This search looks for the biaxial strain in the (11-20) plane that gives In5SbP4 (R3m) a mean nearest-neighbour distance of 2.6157 Å ± 0.0030 Å. The runs are made with PET-OMat-S in UPET. Runs are possible only at -2, -1, 0, +1 and +2 %.

The first run is at 0 % and gives 2.6020 Å.

So far the value is too low. It is known that stretching a crystal usually moves its atoms apart. This points to +1 % as the next setting. The result is 2.6167 Å.

This meets the target of 2.6157 Å. The search took two runs.